### Finding a crystal with a chosen band gap among crystals that contain aluminium

In this example we had 12 crystals that contain aluminium and wanted to find one with a band gap of 5.48 eV, within 0.20 eV. We calculated the band gap with LDA in GPAW, one candidate at a time. Before these calculations, the crystal structures had been relaxed with PBEsol.

The table below lists the mean atomic mass of each candidate, which was already known before the search.

| candidate | structure | mean atomic mass (u) |
|---|---|---|
| Y3AlCdS7 | P6_3 | 52.54 |
| Al2SbP | P-4m2 | 51.67 |
| AlIn2As3 | Cmc2_1 | 80.23 |
| Al2CuAg | P3m1 | 56.34 |
| Al4CoNi3 | P4/mmm | 42.87 |
| AlInB2Sb4 | P222 | 81.31 |
| Al2SiO5 | Cmcm | 20.26 |
| AlGaInSb3 | P3m1 | 96.13 |
| Al2O3 | Pbcn | 20.39 |
| MgAl4HgO8 | F-43m | 32.92 |
| AlGaIn2Se6 | Cm | 80.02 |
| Al2CoNi | P4/mmm | 42.90 |

Our choice was guided by earlier results for crystals that contain aluminium. In those, a higher mean atomic mass had mostly come with a smaller band gap.

Our first calculation was for Al4CoNi3, which gave 0.00 eV. The last value was too low, so we looked for a lower mean atomic mass. With 20.26 u, Al2SiO5 fit, and it gave 5.60 eV. Since this matched the target of 5.48 eV closely enough, we had found the crystal we wanted.